**Finding the biaxial strain in the (001) plane that gives Ba2NbInO6 (P4/mmm) a chosen band gap**

Which biaxial strain in the (001) plane yields a band gap of 0.461 eV (within 0.009 eV) for Ba2NbInO6 (P4/mmm)? We answer with r2SCAN calculations in VASP. Before these calculations, PBEsol relaxes the crystal structures. Only 0, +1, +2 and +3 % are available as settings for the runs.

A first run at +3 % returns 0.507 eV. We start at the end of the available settings, and the value comes out too high. The remaining settings all lie on one side, so we take +1 % next and find 0.400 eV. A straight line through the last two runs reaches the target at about +2.1 %. The nearest available setting, +2 %, gives 0.458 eV. That is close enough to the target 0.461 eV, and the search ends. It takes three runs in total.